## Search over biaxial strain in the (001) plane for a target strain normal to the plane of LiH (rock salt)

I wanted to find the biaxial strain in the (001) plane at which the strain normal to the plane of LiH (rock salt) reaches -0.4 %, within 0.1 %, using PET-OMAD-S calculations in UPET 0.3.1. I can only run calculations at the following settings: -2, -1, +1 and +2 %.

At +2 %, the first result was -0.9 %. So far the result is too low. It is known that a crystal that is stretched in a plane usually gets thinner across it. On that basis I continued with +1 %, which gave -0.4 %. The result lies within the tolerance of the target, so no further runs are needed.